Searching crystals of three elements for a wanted band gap

Problem: which of 12 crystals of three elements has a band gap of 0.60 eV, to within 0.10 eV? We calculate the band gap with HSE06 in the unnamed code, one candidate at a time. Each crystal structure was first relaxed with PBEsol, and the calculations started from these geometries.

Below is the mean atomic mass of each candidate, known before the search starts.

| candidate | structure | mean atomic mass (u) |
|---|---|---|
| TaNb4N5 | I4/mmm | 62.26 |
| GaAlP2 | P3m1 | 39.66 |
| MgCoO2 | Pmn2_1 | 28.81 |
| Ga3AlN4 | R-3m | 36.52 |
| MnZnTe2 | P-4m2 | 93.88 |
| YGaN2 | P4/mmm | 46.66 |
| Cr5Te5S3 | Cm | 76.47 |
| ZnPb6Te7 | R-3m | 157.27 |
| Al4Sb3As | P-43m | 68.52 |
| Al2CoO4 | spinel | 25.27 |
| GaCuTe2 | P4/mmm | 97.12 |
| TiMoN2 | Pnnm | 42.96 |

In earlier work on crystals of three elements, crystals with a higher mean atomic mass mostly had a smaller band gap. We rely on this trend, within crystals of three elements, to pick the next candidate. Starting with Al2CoO4, we find a band gap of 5.07 eV. The value exceeds the target, so ZnPb6Te7, with a higher mean atomic mass of 157.27 u, comes next and gives 0.60 eV. The search ends here, since this is the crystal we wanted.